### Reaching a target density in Sc3In2N5 (R-3m) by varying the biaxial strain in the (0001) plane

This study searches for the biaxial strain in the (0001) plane that brings the density of Sc3In2N5 (R-3m) to 5.967 g/cm³, to within 0.030 g/cm³, using PET-MAD-S 1.6 calculations in UPET 0.3.1. Runs can be performed at -3, -1.5, 0, +1.5 and +3 %, and at no settings in between.

The search begins at -1.5 %, with a result of 6.268 g/cm³.

At this point the result is too high. It is known that stretching a crystal usually lowers its density. This points the search toward 0 %, where the value is 6.125 g/cm³.

A linear estimate from the last two results places the target near +1.7 %, so the next run is at +1.5 %, the closest available setting. It yields 5.987 g/cm³.

This meets the target of 5.967 g/cm³ within the tolerance, so the search stops after three runs.